Which of these 11 crystals that contain tellurium reaches a band gap of 2.8 eV within 0.1 eV? Running them in turn with PBE+D3(BJ) in GPAW. Relaxation was done separately, with PBE. Known mean atomic mass for each candidate:

| candidate | structure | mean atomic mass (u) |
|---|---|---|
| CdCu2SnTe4 | I-42m | 109 |
| AuTe2Cl | Cmcm | 122 |
| Mg2Zn2TeSe3 | P3m1 | 68 |
| BiSbTe3 | Cc | 143 |
| Ga6SbPTe4 | C2/m | 90 |
| TeO2 | P2_12_12_1 | 53 |
| Sb4Te3Se3 | C2/m | 111 |
| CdSnTe3 | R3m | 123 |
| KNa2Te3 | P-62m | 78 |
| Mg4Te3Se | P3m1 | 70 |
| Zn2Be2TeSe3 | Pmm2 | 64 |

Among crystals that contain tellurium, earlier results link a higher mean atomic mass to a smaller band gap in most cases. The choice follows this.

Sb4Te3Se3 first. Result: 0.2 eV. This is below the target, so a crystal with a lower mean atomic mass is next: TeO2, with 53 u. It gives 2.9 eV. This crystal is the one we wanted. Search done after two runs.